Biaxial strain in the (001) plane as a means of setting the strain normal to the plane of YZn (CsCl type)

We seek the biaxial strain in the (001) plane at which the strain normal to the plane of YZn (CsCl type) equals −0.9 % to within 0.2 %. The calculations use SevenNet-0 as implemented in SevenNet. Runs are limited to -2, -1, +1 and +2 %, and no intermediate settings are available.

At −2 %, the starting point, the result is 2.2 %. So far the value is too high. It is known that a crystal that is stretched in a plane usually gets thinner across it. The search therefore moves to −1 %, which gives 1.1 %. The last two results define a straight line that meets the target at about +0.8 %. At +1 %, the nearest setting available, the value is −1.0 %. The deviation from the target is now within the tolerance. In all, three runs were made.